### Searching crystals of space group C2/c for a given band gap

We seek, among 12 crystals of space group C2/c, one with a band gap of 1.676 eV (tolerance 0.100 eV). Candidates are calculated one by one with r2SCAN in GPAW 26.7.0. The geometries used here come from relaxations with PBEsol. The candidates are listed below with their mean atomic mass, which is known beforehand.

| candidate | mean atomic mass (u) |
|---|---|
| KFeTe2 | 88 |
| NaVO3 | 24 |
| CaSiSnO5 | 33 |
| VAg3O4 | 55 |
| Ba2ZnO3 | 65 |
| TiGe2O6 | 32 |
| TaAlO4 | 45 |
| NbAg3O4 | 60 |
| SiO2 | 20 |
| Cu2PbO2 | 73 |
| SnO2 | 50 |
| HfSiGe | 93 |

We are guided by earlier results for crystals of space group C2/c: where the mean atomic mass is higher, the band gap is mostly smaller.

We begin with HfSiGe, which gives 0.000 eV.

The result is too low, so a crystal with a lower mean atomic mass comes next: Cu2PbO2, with a mean atomic mass of 73 u. It gives 0.712 eV.

From the last two results, a straight line places the target at about 46 u in mean atomic mass. We take TaAlO4 (45 u) and obtain 3.774 eV.

The linear estimate for the mean atomic mass is about 64 u. The nearest candidate left is Ba2ZnO3 (65 u), giving 3.538 eV.

Hence the search for the target of 1.676 eV ends after four runs with no match. Both the guiding rule and the results obtained call for a mean atomic mass between 65 u and 73 u, and none of the candidates still untried meets this. The nearest was Cu2PbO2's value of 0.712 eV.